The net spin moment per atom was to come to 0.22 μB, within 0.02 μB, for one of 14 crystals that contain chromium. The candidates were calculated singly with PBE in VASP 6.6.1. Values of the density of states near the Fermi level from earlier calculations are given below for all candidates.

| candidate | DOS within 0.2 eV of the Fermi level (states/eV per atom) |
|---|---|
| CrCuF4 (Cmmm) | 0.379 |
| MnCrAs2 (P-3m1) | 0.632 |
| SrCrPbBiSe6 (F-43m) | 0.829 |
| CrAlCuSb (P2_1) | 0.557 |
| NbCrS2O2 (Cmmm) | 0.396 |
| CrCuSe2 (R-3m) | 0.240 |
| HfCrCN (P4/mmm) | 0.421 |
| Nb2CrN3 (Immm) | 0.523 |
| VCrPt4 (C2/m) | 0.903 |
| La2CrFeO6 (P4/mmm) | 0.458 |
| KYCr2O6 (P-6m2) | 0.431 |
| CrAl3 (Cu3Au type) | 0.361 |
| Nb2CrN3 (I4/mmm) | 0.475 |
| VCrS2O2 (Cmmm) | 0.428 |

Previous results for crystals that contain chromium indicated that the net spin moment per atom mostly fell as the density of states near the Fermi level rose, those with a higher density of states near the Fermi level having a smaller net spin moment per atom. The search followed this. The calculation for La2CrFeO6, taken first, gave 0.60 μB. Being too high, the result pointed to a higher density of states near the Fermi level. MnCrAs2 (0.632 states/eV per atom) was calculated next and gave 1.32 μB. With MnCrAs2, the result moved away from the target despite its density of states near the Fermi level. The rule of thumb did not hold here, and the search went on. Being too high, the result pointed to a higher density of states near the Fermi level. VCrPt4 (0.903 states/eV per atom) was calculated next and gave 0.23 μB. Its result matched 0.22 μB within the tolerance, which made it the crystal looked for.